**Searching films with (100) faces for a chosen ionisation energy**

The task is to find, among 12 films with (100) faces, a crystal whose ionisation energy is 7.68 eV, to within 0.10 eV. Each candidate is calculated in turn with LDA in GPAW.

The table below lists the band gap of each candidate, taken from earlier calculations.

```json
[
  {"candidate": "Sc2GeTe2Se2(100)", "crystal structure": "Imm2", "film": "5.6 Å", "band gap (eV)": 0.48},
  {"candidate": "LiZrSiP(100)", "crystal structure": "P4/nmm", "film": "3.5 Å", "band gap (eV)": 0.38},
  {"candidate": "ZnHg4Te5(100)", "crystal structure": "Imm2", "film": "9.0 Å", "band gap (eV)": 0.79},
  {"candidate": "Ga2S3(100)", "crystal structure": "Imm2", "film": "7.3 Å", "band gap (eV)": 2.20},
  {"candidate": "ZrHfO4(100)", "crystal structure": "Pmmn", "film": "3.5 Å", "band gap (eV)": 3.56},
  {"candidate": "SnSiO4(100)", "crystal structure": "P-42_1m", "film": "6.7 Å", "band gap (eV)": 1.96},
  {"candidate": "ZrO2(100)", "crystal structure": "Pca2_1", "film": "10.4 Å", "band gap (eV)": 3.45},
  {"candidate": "ScIn3Te4(100)", "crystal structure": "I-42m", "film": "4.1 Å", "band gap (eV)": 0.64},
  {"candidate": "Ga2InSb3(100)", "crystal structure": "I-4m2", "film": "8.7 Å", "band gap (eV)": 0.45},
  {"candidate": "B3PN2(100)", "crystal structure": "Imm2", "film": "8.3 Å", "band gap (eV)": 1.52},
  {"candidate": "Sc2SeS2(100)", "crystal structure": "I-4m2", "film": "7.5 Å", "band gap (eV)": 0.42},
  {"candidate": "Ag2HgSiTe4(100)", "crystal structure": "I-42m", "film": "15.5 Å", "band gap (eV)": 0.69}
]
```

The choice is guided by earlier results for films with (100) faces. In these, a larger band gap mostly comes with a higher ionisation energy.

We begin with Sc2SeS2(100). Its ionisation energy comes out as 5.85 eV.

Below the target: a larger band gap is needed, and Ga2S3(100), at 2.20 eV, gives 6.53 eV.

That is too low, so the next candidate should have a larger band gap: ZrO2(100), at 3.45 eV. It gives 7.66 eV.

This crystal therefore meets the target, and the search stops after three runs.